This entry records the search for the biaxial strain in the (001) plane at which the density of La2MgO4 (I4/mmm) reaches 6.494 g/cm³, within 0.010 g/cm³. Each run is an r2SCAN calculation performed in VASP. Calculations are available only at the following settings: -0.8, 0, +0.8 and +1.6 %.

Starting at 0 %, the value obtained is 6.423 g/cm³.

So far the result is too low. It is known that stretching a crystal usually lowers its density. The search therefore moves to −0.8 %, which yields 6.490 g/cm³. With this result inside the tolerance, the search is complete after two runs.